The question here is at which biaxial strain in the (11-20) plane the minimum optical phonon frequency of BaGaGeH (P3m1) reaches 93.9 cm⁻¹, within 1.0 cm⁻¹, and calculations with PET-OMat-S in UPET are used to answer it. The calculations, however, can be carried out only at the settings 0, +1.5, +3 and +4.5 %, and the answer must therefore be sought among these values.

At +3 %, the starting point, the result is 86.5 cm⁻¹. As the result is too low and one run is not enough to tell the direction, we try +1.5 % next, which gives 94.2 cm⁻¹. This meets the target 93.9 cm⁻¹ within the tolerance, which concludes the search after two runs. The setting that gives exactly 93.9 cm⁻¹ lies, by interpolation between the runs, at about +1.56 %.